Searching crystals of space group P6_3mc for a target effective hole mass

Candidates from a set of 15 crystals of space group P6_3mc are calculated one at a time with PBE+D3(BJ) in VASP 6.6.1, until one shows an effective hole mass of 0.228 mₑ within 0.050 mₑ.

Earlier calculations report the minimum direct gap of all candidates, and the table below summarises these values.

```
candidate,minimum direct gap (eV)
LaTeCl,2.36
GaInSeS,0.59
BiTeCl,1.21
MoTeSe,1.30
Ga2TeSe,0.34
InS,0.78
CdI2,2.30
MoSeS,1.59
AlS,2.42
SnO2,1.64
AlGaBN3,1.58
YTeCl,2.02
BiTeF,1.38
GaInS2,1.00
WSeS,1.72
```

Among crystals of space group P6_3mc, a larger minimum direct gap mostly goes with a larger effective hole mass in earlier results. We use this trend to choose the next candidate. A first calculation for WSeS gives 0.714 mₑ. Being above the target, this points to a crystal with a smaller minimum direct gap, and GaInS2, at 1.00 eV, yields 0.309 mₑ. The straight line through the last two results meets the target at a minimum direct gap of about 0.86 eV, so InS, with 0.78 eV, comes next. It gives 0.257 mₑ. The calculation for InS gives 0.257 mₑ, which meets the target.